This search looks for the biaxial strain in the (001) plane that gives BaSrTi2O6 (Imm2) a volume per atom of 12.376 Å³ ± 0.030 Å³. The runs are made with PBEsol in ABINIT 10.8.3. The available settings are limited to -1.5, -0.75, 0, +0.75 and +1.5 %.

A first calculation at 0 % yields 12.247 Å³. So far the value is too low. It is known that stretching a crystal usually gives it more volume. This points to +1.5 % as the next setting. The result is 12.515 Å³. A linear estimate from the last two runs puts the target at about +0.72 %. The closest setting on offer is +0.75 %. It gives 12.377 Å³. This is within the tolerance of the target. The search ends with three runs in total.

All runs are listed below in the order they were made.

| strain (%) | volume per atom (Å³) |
|---|---|
| 0 | 12.247 |
| 1.5 | 12.515 |
| 0.75 | 12.377 |